Which biaxial strain in the (010) plane gives Si4Ge3Sn (Pmm2) a mean nearest-neighbour distance of 2.4557 Å? We accept results within 0.0020 Å. The calculations use SevenNet with SevenNet-l3i5. The choice is limited to 0, +1.5, +3 and +4.5 %. A run at a setting in between is not possible.

Our first calculation is at 0 %. It yields 2.4455 Å.

From physics we know that stretching a crystal usually moves its atoms apart. The current value is too low, so we move to +1.5 %. The result is 2.4555 Å.

This is close enough to 2.4557 Å. The search ends after two runs.